### Locating a desired electron affinity among films with (100) faces

We sought, among 11 films with (100) faces, one with an electron affinity of 4.02 eV, within 0.06 eV. The electron affinity was calculated for one candidate at a time, using r2SCAN in VASP. Structural relaxation had been carried out beforehand with PBEsol.

As a starting point, the following table gives the band gap of each candidate from earlier calculations.

| candidate | crystal structure | film | band gap (eV) |
|---|---|---|---|
| Al2In3P5(100) | I-4m2 | 4.0 Å | 1.986 |
| SnPb2S3(100) | Immm | 8.3 Å | 1.252 |
| Ga3SbAs2(100) | I-4m2 | 10.3 Å | 0.781 |
| IrSbTe(100) | Pca2_1 | 9.6 Å | 0.217 |
| HfSnS4(100) | P2_1 | 18.6 Å | 0.831 |
| Al4GaAs5(100) | I-4 | 18.0 Å | 0.840 |
| Ag2S(100) | Cmcm | 7.0 Å | 1.046 |
| Te8Se(100) | C2 | 14.8 Å | 0.657 |
| In5As2P3(100) | I-4m2 | 8.4 Å | 1.421 |
| MgGeO3(100) | C2/m | 18.5 Å | 3.440 |
| SrZrO3(100) | Pnma | 11.6 Å | 4.138 |

Among films with (100) faces, a larger band gap has mostly gone with a smaller electron affinity in earlier results. The search was guided by this relation.

1. For HfSnS4(100), the first candidate, the calculated electron affinity is 5.88 eV.
2. With the value above the target, we turned to SrZrO3(100), whose band gap is larger at 4.138 eV, giving 1.99 eV.
3. Assuming a linear relation between the last two points, the target corresponds to a band gap of roughly 2.412 eV. Among the candidates left, Al2In3P5(100) is closest at 1.986 eV, and it yields 3.65 eV.
4. From the last two results, a straight line meets the target at a band gap of roughly 1.506 eV. Among those left, In5As2P3(100) is nearest with 1.421 eV, and its result is 3.88 eV.
5. Following the linear estimate of about 1.077 eV for the band gap, the next candidate was Ag2S(100) (1.046 eV), which yields 4.05 eV.

This crystal is therefore the one sought, and the search ended after five runs.